### Strain along [11-20] under uniaxial stress and the volume per atom of GaSb (wurtzite)

The aim was to find the strain along [11-20] under uniaxial stress that brings the volume per atom of GaSb (wurtzite) to 30.211 Å³, within 0.010 Å³. I calculated it with PW91 in SIESTA. Only the settings -1.5, -1, -0.5 and 0 % are open to calculation here.

The first run, at 0 %, gives 30.293 Å³.
So far the value is too high. Since stretching a crystal usually gives it more volume, I moved to −0.5 %, which gives 30.209 Å³.
The result meets the target of 30.211 Å³ within the tolerance, so the search ends after two runs.